Goal: a band gap of 1.67 eV (within 0.01 eV) for MoS2 (single layer), reached by changing the share of S replaced by Se. Calculations were done with WC in Quantum ESPRESSO 7.5. Structure relaxation had been done in advance, with PBE. Runs were only possible at 0, 16.7, 50, 83.3 and 100 %.

The first run, at 83.3 %, gave 1.50 eV.

Because the value was too low and one run gave no direction, we made a second run at 16.7 %. It came out at 1.65 eV.

Drawing a straight line through the last two results put the target near 8 %. The closest setting we could use was 0 %. It gave 1.67 eV.

It lay within the tolerance, and the search stopped there.